### A prescribed minimum direct gap for AlGa4P5 (R3m) and the shear strain between [11-20] and [1-100] required to reach it

The following question is considered: at which shear strain between [11-20] and [1-100] is a minimum direct gap of 2.430 eV obtained for AlGa4P5 (R3m), within 0.020 eV? It is answered by calculations with LAK in VASP. Prior to these calculations, the structures had been relaxed with r2SCAN. The settings open to calculation are restricted to 0, +2.25, +4.5 and +6.75 %.

A value of 2.629 eV results from the first run, at 0 %.
The first run was made at the outermost setting available, and the value it gave lies above the target. Only settings on one side therefore remain, and the next run is made at +4.5 %, which gives 2.421 eV.
With this result the target of 2.430 eV is reached within the tolerance, and the search is ended.